The pressure is varied until the calculated volume per atom of Mg2GeO4 (spinel) comes within 0.02 Å³ of 9.85 Å³. All runs use WC in GPAW. Runs are restricted to the settings 0, 3, 6 and 9 GPa.

A first calculation at 0 GPa gives a value of 10.17 Å³. At this stage the result was too high. It is known that pressure lowers the volume per atom. Accordingly, the search moved to 3 GPa, where the calculated value was 10.00 Å³. Drawing a straight line through the two latest results gives about 5.6 GPa for the target. The run is made at 6 GPa, the nearest available setting, and yields 9.84 Å³. As this is within the tolerance of the target value, no further runs were made. The search required three runs.